The mean nearest-neighbour distance of ZrN (rock salt) as a function of share of Zr replaced by Hf

Calculations with MS2, run in VASP 6.6.1, are used to locate the share of Zr replaced by Hf at which the mean nearest-neighbour distance of ZrN (rock salt) comes to 2.268 Å, with a tolerance of 0.002 Å. Calculations are available at 0, 25, 50, 75 and 100 % and at no other settings.

The first run, at 25 %, gives 2.277 Å.

Because one result cannot indicate the direction, and this one lies above the target, a second point at 0 % is calculated. It comes out at 2.287 Å.

Drawing a straight line through the two latest points, one expects the target at roughly 48 %. At 50 %, the nearest setting available, the calculation gives 2.267 Å.

That is close enough to the target of 2.268 Å, so no further run is needed.